At which pressure does the mean nearest-neighbour distance of Al2Au (antifluorite) come to 2.5654 Å, within 0.0020 Å? Calculations with rSCAN in GPAW are used to answer this. Runs are possible at 0, 1.5, 3 and 6 GPa only, so the answer has to be one of these settings.

The first run, at 3 GPa, gives 2.5852 Å. So far the result is too high, and because pressure usually brings the atoms closer together, the search moves to 6 GPa. There the calculation gives 2.5664 Å. This is within the tolerance, and the search ends after two runs.